### Locating a target volume per atom among crystals that contain cadmium

The question is which of 13 crystals that contain cadmium has a volume per atom of 15.54 Å³, within 0.50 Å³. The volume per atom is calculated with PBE in VASP 6.6.1, one candidate at a time. For all candidates, the mean atomic mass is known in advance:

| candidate | mean atomic mass (u) |
|---|---|
| CdF (R-3m) | 65.7 |
| Mg2CdO3 (P4mm) | 34.8 |
| CdMo (CsCl type) | 104.2 |
| Mg4Cd (Cmmm) | 41.9 |
| Cd3O2 (P4mm) | 73.8 |
| Ti2CdOs2 (P4/mmm) | 117.7 |
| Cd2As3 (P-3m1) | 89.9 |
| Cd2Se5 (R-3m) | 88.5 |
| Zn2CdTe3 (P4mm) | 104.3 |
| CdS3 (Fm-3m) | 52.1 |
| ZnCd2Te2S (Pmm2) | 96.2 |
| CdH6 (P4mm) | 16.9 |
| Cd2Se3 (P6/mmm) | 92.3 |

The choice is guided by earlier results for crystals that contain cadmium, in which the volume per atom is mostly larger where the mean atomic mass is higher.

The search starts with Cd2Se5, which gives 25.42 Å³. Too high. Moving to a lower mean atomic mass, the next candidate is Mg4Cd (41.9 u), which gives 24.53 Å³. Since the result lies above the target, the next candidate should have a lower mean atomic mass. The choice is CdH6 (16.9 u), giving 7.14 Å³. The last two results, joined by a straight line, point to a mean atomic mass of about 29.0 u. Of the remaining crystals, Mg2CdO3, with 34.8 u, is closest and gives 15.69 Å³. This crystal matches the target, and the search ends here.